This search looks for a shear modulus of 23.0 GPa, within 3.0 GPa, among 12 crystals that contain gallium. Each candidate is calculated in turn with PET-OMAD-S in UPET.

The table gives the mean nearest-neighbour distance of the candidates, taken from earlier calculations.

```
candidate            mean nearest-neighbour distance (Å)
Sc2V2AlGaAs2 (Pm)                                  2.552
GaIn3N4 (Cm)                                       2.052
TiGaCu2 (Heusler)                                  2.572
Sc7GaN8 (Cmmm)                                     2.208
Ti2GaSi (P6_3/mmc)                                 2.530
YAlGa2N4 (P2/m)                                    2.116
MgZrGaRu (F-43m)                                   2.781
Sc3Ga2InN6 (C2/m)                                  2.169
Al3Ga3In2As6N2 (C2)                                2.210
GaInS2 (P4/mmm)                                    2.705
Al2Ga2P3N (Amm2)                                   2.138
Sc2Ta2Al3GaSi4 (C2)                                2.660
```

In earlier results for crystals that contain gallium, a larger mean nearest-neighbour distance usually accompanies a lower shear modulus. Candidates are chosen with this in mind.

1. The first candidate is Al2Ga2P3N. Its shear modulus comes out as 50.7 GPa.
2. The value lies above the target, so we move to a larger mean nearest-neighbour distance. Al3Ga3In2As6N2 has 2.210 Å and gives 38.8 GPa.
3. This exceeds the target. The next candidate has a larger mean nearest-neighbour distance. We choose Ti2GaSi, with 2.530 Å, which yields 21.7 GPa.

This crystal is therefore the one sought, and the search ends.